This search looks for the biaxial strain in the (0001) plane that brings the volume per atom of MgZnO2 (R3m) to 11.37 Å³ within 0.03 Å³. All runs use LDA in SIESTA 5.4.2. We can run the calculations at -1.2, 0, +1.2 and +2.4 %, and at no other settings.

The search begins at 0 %, which gives 11.54 Å³. Our value at this stage is too high, and stretching a crystal usually gives it more volume. The next setting is therefore -1.2 %, with a result of 11.37 Å³. At -1.2 %, the result of 11.37 Å³ lies within the tolerance, so the search ends after two runs.